We determine the strain along [110] under uniaxial stress at which the magnetocrystalline anisotropy energy of AlFe3 (Fm-3m) reaches −0.006 meV/atom to within 0.001 meV/atom, using PBEsol calculations in GPAW. Runs are available exclusively at -0.75, 0, +0.75 and +1.5 %, and no intermediate settings were examined.

A first run is performed at 0 % and gives 0.000 meV/atom. As the result lies above the target and the direction of change is not yet known, a second calculation is carried out at +0.75 %. It gives 0.006 meV/atom. A linear estimate based on the last two runs places the target near −0.75 %. The closest setting available is −0.75 %, which yields −0.007 meV/atom. At −0.75 %, the value of −0.007 meV/atom lies within tolerance, concluding the search after three runs.